Tuning the band gap of ZnS (P6_3mc) by thickness of a film with (11-20) faces

At which thickness of a film with (11-20) faces does the band gap of ZnS (P6_3mc) reach 2.70 eV, within 0.02 eV? PBEsol calculations in VASP answer this. Runs can be done only at 3.8, 5.7, 7.6 and 9.5 Å.

We start at 9.5 Å and obtain 2.56 eV. With the starting setting at one end of the range giving too low a value, all remaining candidates lie on one side. Running 5.7 Å gives 2.70 eV. The result is close enough to 2.70 eV, and the search ends here.